**Biaxial strain in the (100) plane as a route to a target mean nearest-neighbour distance in ZrTiSi2 (P2_1/m)**

Task: find the biaxial strain in the (100) plane that gives ZrTiSi2 (P2_1/m) a mean nearest-neighbour distance of 2.5618 Å, within 0.0009 Å. The answer comes from SevenNet-0 calculations done in SevenNet. Runs can only be done at 0, +1, +2 and +3 %.

At 0 %, the first value is 2.5472 Å.

The current result is too low, and stretching a crystal usually moves its atoms apart. The search therefore continues with +2 %, which gives 2.5622 Å. That meets the target within the tolerance, so the search finishes with two runs.